The aim is the pressure at which YAl5N6 (P-3m1) has a density of 4.825 g/cm³ (tolerance 0.010 g/cm³). Runs were done with r2SCAN in VASP. There are no runs outside 0, 4, 8 and 12 GPa, so intermediate settings cannot be checked.

A first run at 0 GPa yields 4.613 g/cm³. Current result: too low. Pressure raises the density, so the correction points one way, and 8 GPa is the next run. It gives 4.757 g/cm³. Fitting a line through the last two results puts the target near 11.8 GPa. I ran the nearest setting, 12 GPa: 4.825 g/cm³. The target was 4.825 g/cm³, and this result is within the tolerance, which ends the search.